This search varies the biaxial strain in the (0001) plane for SrZrPt2Bi2 (R3m). The target density is 10.77 g/cm³, within 0.01 g/cm³. Each run is a calculation with PBEsol in VASP 6.6.1. The choice of setting is limited to 0, +0.75, +1.5 and +2.25 %.

First run at 0 %. Result: 10.84 g/cm³. The value so far is too high. Since stretching a crystal usually lowers its density, the next setting is +1.5 %. It gives 10.71 g/cm³.

Drawing a straight line through the last two results points to about +0.81 %. The next run is at +0.75 %, the nearest possible. It gives 10.77 g/cm³. The result is close enough to the target. No further run is needed.

Each run described above appears in the table, in the order in which it was made.

| strain (%) | density (g/cm³) |
|---|---|
| 0 | 10.84 |
| 1.5 | 10.71 |
| 0.75 | 10.77 |